## Dependence of the lattice parameter b of Ta3As5 (Pmmm) on pressure

For Ta3As5 (Pmmm), the pressure is adjusted until the calculated lattice parameter b lies within 0.0050 Å of 4.4369 Å. All runs use PBEsol in CP2K. Runs can be performed at 0, 4, 8 and 12 GPa, and at no other setting.

Run 1: at 0 GPa, result 4.4723 Å.
The current result is too high, and pressure usually shortens the lattice parameters. The search therefore moves to 8 GPa. Result: 4.4094 Å.
From the last two runs a linear estimate gives about 4.5 GPa, so the next run is at 4 GPa, the nearest setting to it. It returns 4.4396 Å.
With this result the target of 4.4369 Å is reached within the tolerance, and the search stops.

A complete record of the runs, in the order carried out, is given below.

```
pressure (GPa)   b (Å)
0               4.4723
8               4.4094
4               4.4396
```